## Search for a target net spin moment per atom among crystals of four elements

Calculations with SCAN in VASP 6.6.1 are used to identify, among 12 crystals of four elements, a crystal with a net spin moment per atom of 1.1 μB, within 0.1 μB. Candidates are taken one at a time. Values of mean nearest-neighbour distance from earlier calculations are available for all candidates and are given below.

```
candidate           mean nearest-neighbour distance (Å)
ZrHfCrN3 (I4mm)                                    2.12
Mn2NiAuSb2 (P-62m)                                 2.65
AlFeAsN (P3m1)                                     2.03
V2NiIrSi2 (R3m)                                    2.37
MnFeNi9Pt (P4mm)                                   2.48
V2CoNiSi2 (R3m)                                    2.32
HfTiCrN3 (I4mm)                                    2.06
NbCrCN (R3m)                                       2.12
MnFeCoNi9 (P4mm)                                   2.46
LaTiAl2O6 (P-3m1)                                  1.92
Ba2LaIrO6 (R-3)                                    2.17
CsVMo2O8 (P-3m1)                                   1.90
```

Among crystals of four elements, earlier calculations indicate that those with a larger mean nearest-neighbour distance generally also have a larger net spin moment per atom, and the selection was made on this basis.

1. V2NiIrSi2 is calculated first and gives 0.2 μB.
2. The value falls short of the target. The next candidate therefore has a larger mean nearest-neighbour distance: MnFeNi9Pt, at 2.48 Å, which gives 1.1 μB.

As the result lies within the tolerance, the search ended with this crystal.